Calculations with PBE in Quantum ESPRESSO are used to identify which of 12 crystals that contain tantalum has a formation energy of −2.80 eV/atom, to within 0.10 eV/atom. They are done one candidate at a time.

The candidates and their known mean atomic mass are as follows.

```
candidate	structure	mean atomic mass (u)
TaNbN2	Pmc2_1	75
Cs4TaBiH12	P-3m1	52
TaSbS2	P-6m2	92
Ta3Nb2VN6	P3	72
Ta4NbC5	I4/mmm	88
TaAlO4	Pc	45
KLiTa2O6	R3	50
TaW3Si6Ge2	C2/m	87
Ti3TaSi2Ge2	Pmmm	66
TaSi2	I4/mmm	79
ScTaO4	Pbcn	48
LaTaSi2O8	I-4m2	42
```

For crystals that contain tantalum, earlier results indicate that a higher mean atomic mass mostly goes with a higher formation energy, and the choice of candidates is guided by this. The calculation for TaSbS2, the first candidate, yields −0.75 eV/atom. Since the value lies above the target, Cs4TaBiH12 follows, with its lower mean atomic mass of 52 u. It yields 0.16 eV/atom. For Cs4TaBiH12, the value moved away from the target, contrary to the rule of thumb. Evidently the mean atomic mass does not decide the outcome alone, and the search goes on. Since the value lies above the target, TaAlO4 follows, with its lower mean atomic mass of 45 u. It yields −2.86 eV/atom. The result falls within the tolerance, and the search among the crystals stops here after three runs.